# Dependence of the volume per atom of Ti2AlC (P6_3/mmc) on the pressure

For Ti2AlC (P6_3/mmc), the pressure is varied until the calculated volume per atom equals 12.85 Å³ within 0.06 Å³. All runs use PBEsol in GPAW 26.7.0. Calculations are available only at the settings 0, 5, 10 and 15 GPa.

A first calculation at 0 GPa gives a value of 13.64 Å³.

It is established that pressure lowers the volume per atom. Since the value so far is too high, the search moved to 5 GPa, where the calculation gave 13.21 Å³.

From the last two runs, a linear estimate puts the target at roughly 9.2 GPa. At 10 GPa, the nearest setting available, the result is 12.84 Å³.

This meets the target of 12.85 Å³ within the tolerance, and the search concludes after three runs.